Which of 11 crystals of space group Cmc2_1 has a band gap of 0.98 eV, within 0.20 eV? The band gap is calculated with optB88-vdW in SIESTA, one candidate at a time.

Earlier calculations give the volume per atom of each candidate:

```
candidate  volume per atom (Å³)
SnO                      18.244
Li2AgI3                  34.265
Al2BN3                    8.981
GeO                      15.367
GeSnSe2                  27.277
LiSi2N3                   9.978
GeSnS2                   24.292
NaSi2N3                  10.870
RbKS3                    28.182
RbNaS3                   27.440
GeSnO2                   16.991
```

In earlier results for crystals of space group Cmc2_1, volume per atom and band gap mostly move in opposite directions, a larger volume per atom coming with lower values of band gap. The next candidate is chosen accordingly.

Calculated first, GeO gives 1.83 eV. The value is too high, so SnO is tried next for its larger volume per atom of 18.244 Å³. It gives 1.35 eV. This is above the target. A candidate with a larger volume per atom should help, and GeSnS2 has one, at 24.292 Å³. Its result is 0.95 eV. This is the crystal that was looked for, and the search ends.